In this exercise, the biaxial strain in the (001) plane is varied until the density of CdSn3O4 (C2/m) lies within 0.010 g/cm³ of 6.451 g/cm³. The density is calculated with rev-vdW-DF2 in VASP. You may choose from 0, +1.2, +2.4 and +3.6 %, and no other settings are possible.

At 0 %, the first run gives 6.688 g/cm³. So far the result is too high, and it is known that stretching a crystal usually lowers its density. The search therefore continues with +2.4 % and obtains 6.523 g/cm³.

From a linear estimate based on the last two runs, the target lies near +3.4 %. The closest setting we can use is +3.6 %, giving 6.457 g/cm³. The target of 6.451 g/cm³ is now met within the tolerance, and the search is complete.